Screening crystals that contain germanium for a wanted minimum direct gap

We look among 11 crystals that contain germanium for a minimum direct gap of 3.36 eV within 0.10 eV, calculating one candidate after another with PBE in CP2K. The crystal structures were relaxed beforehand with r2SCAN.

The mean atomic mass, already known, is listed for each candidate:

| candidate | mean atomic mass (u) |
|---|---|
| ZrTiGe2O8 (P2) | 34.4 |
| TiGeO4 (P-42_1m) | 30.7 |
| SiGeSn2O8 (Pmmm) | 38.8 |
| Ge6Sn2TeSe7 (Pm) | 84.6 |
| MgCdSiGeO6 (R3) | 33.3 |
| Si2Ge3Sn (I-4m2) | 65.5 |
| In2SiGeO7 (Cm) | 40.2 |
| Ge3N2O3 (Cmc2_1) | 36.7 |
| SiGeO4 (P321) | 27.5 |
| SiGeSnS6 (Cc) | 45.8 |
| Ti2ZnGeO6 (R3) | 33.0 |

In earlier results for crystals that contain germanium, mean atomic masses and minimum direct gaps mostly move in opposite directions, a higher mean atomic mass going with a smaller minimum direct gap. This guides the choice.

Start with SiGeO4: 3.96 eV. To come down, the search turns to a higher mean atomic mass: Ge3N2O3 (mean atomic mass 36.7 u) yields 1.30 eV. Linear estimate from the last two results: mean atomic mass about 29.6 u. Closest remaining: TiGeO4 at 30.7 u, result 1.45 eV. Result: none found. The results so far and the search rule place the wanted mean atomic mass between 27.5 u and 30.7 u, but no untried candidate lies in that range. Closest: SiGeO4, with 3.96 eV.